To find which of 12 films with (010) faces reaches an ionisation energy of 5.663 eV within 0.100 eV, the candidates are calculated in turn with PBEsol in the unnamed plane-wave code. Before the search begins, the band gap of each candidate is taken from earlier calculations and listed in the table that follows.

```
candidate        crystal structure    film  band gap (eV)
Ge2SnTe2Se(010)                 Cm   8.3 Å           0.60
Ga2O3(010)                    Pbcn   7.5 Å           0.98
HfTiSe4(010)                    Pc  19.4 Å           0.25
Na2In3AgS6(010)               C2/m  11.3 Å           1.86
AlGaIn2As4(010)                 Cm  10.4 Å           0.77
Sc4AlInN6(010)                C2/m  14.0 Å           0.53
LaSi(010)                     Pnma   4.0 Å           0.24
Ba2ZnAsN(010)               P2_1/m   6.2 Å           0.25
Ga2In2BiP3(010)                 Cm  10.2 Å           0.63
Pb3Se2S(010)                  Immm   9.1 Å           0.72
SnO2(010)                     Pbca  14.5 Å           1.46
PbSO3(010)                  P2_1/m   8.0 Å           2.52
```

The choice of candidates is guided by earlier results for films with (010) faces: there, a larger band gap mostly comes with a higher ionisation energy.

1. The first calculation is for SnO2(010). Its ionisation energy comes out as 8.149 eV.
2. The result is above the target. The search therefore moves to a crystal with a smaller band gap, HfTiSe4(010) (0.25 eV), which gives 5.688 eV.

The search is complete after two runs, because this crystal matches the target within the tolerance.